### Which of the films that contain gallium has the wanted electron affinity

Here is a search problem. Which of these 13 films that contain gallium has an electron affinity of 3.94 eV to within 0.03 eV? We answer it with VASP at the r2SCAN level, one candidate after another. The atomic positions and cell shapes were taken from a relaxation with PBE. Here is the band gap of each candidate, taken from earlier calculations.

```
candidate           crystal structure                     film  band gap (eV)
GaAs(110)                           –  10 Å, As at the surface           1.13
Al3GaPN3(11-20)                  P3m1                    6.6 Å           1.52
Al4GaP5(100)                    I-4m2                    5.8 Å           0.69
Al10Ga5Sb6As9(100)                  –  10 Å, Sb at the surface           0.61
GaIn4As3P2(100)                  Imm2                    8.5 Å           1.20
GaAlN2(010)                        Cm                    4.8 Å           1.96
Ga3As2N(100)                     Imm2                    5.7 Å           1.01
AlGa2In3N6(10-10)                P31m                   15.2 Å           0.99
GaInSbP(11-20)                   P3m1                    8.5 Å           1.16
Sc3Al2GaN6(11-20)                   –   9 Å, Ga at the surface           1.24
GaIn2Sb2As(010)                  Imm2                   13.5 Å           0.18
GaAlSb2(11-20)                   P3m1                    8.8 Å           1.18
AlGa2SbAs2(100)                 I-4m2                    8.4 Å           1.06
```

For films that contain gallium, earlier results show the band gap and the electron affinity mostly moving in opposite directions, so a larger band gap suggests a smaller electron affinity. That guides our choice.

Starting with Al10Ga5Sb6As9(100), we get 4.28 eV. That's above the target. Next is AlGa2In3N6(10-10), whose band gap is larger at 0.99 eV, and it gives 4.45 eV. So AlGa2In3N6(10-10) did not behave as the rule of thumb predicts. The band gap does not tell the whole story, but we continue the search. Since the result exceeds the target, the next candidate has a larger band gap. This is Al3GaPN3(11-20) (1.52 eV), which gives 3.62 eV. From the last two results, a straight line points to a band gap of about 1.32 eV. Among those left, Sc3Al2GaN6(11-20) is closest with 1.24 eV. The calculation gives 2.78 eV. This time the rule of thumb failed: Sc3Al2GaN6(11-20) took us further from the target. The band gap alone does not decide the outcome. Being below the target, the result points to a smaller band gap. For AlGa2SbAs2(100) (band gap 1.06 eV), the calculation gave 3.97 eV. That matches the target of 3.94 eV, so the search ends with this crystal.